## Finding the pressure that gives Sr2MnGeO6 (P-3m1) a wanted lattice parameter c

We look for the pressure that brings the lattice parameter c of Sr2MnGeO6 (P-3m1) to 4.856 Å, allowing a deviation of 0.004 Å. The runs are MACE-MPA-0 calculations carried out in MACE 0.3.16. Here the available settings are 0, 1.5, 3, 4.5 and 6 GPa, and results exist for no others.

Starting at 0 GPa, the result is 4.918 Å. As the value we have is too high, we use the fact that pressure usually shortens the lattice parameters to decide where to go next. This points to 1.5 GPa, for which the calculation gives 4.895 Å. A straight line through the last two runs reaches the target at about 4.0 GPa. The nearest available setting is 4.5 GPa, which gives 4.856 Å. Since this lies within the tolerance of the target value, we stop here, having made three runs in total.

The table below lists every run described above, in the order in which it was carried out.

| pressure (GPa) | c (Å) |
|---|---|
| 0 | 4.918 |
| 1.5 | 4.895 |
| 4.5 | 4.856 |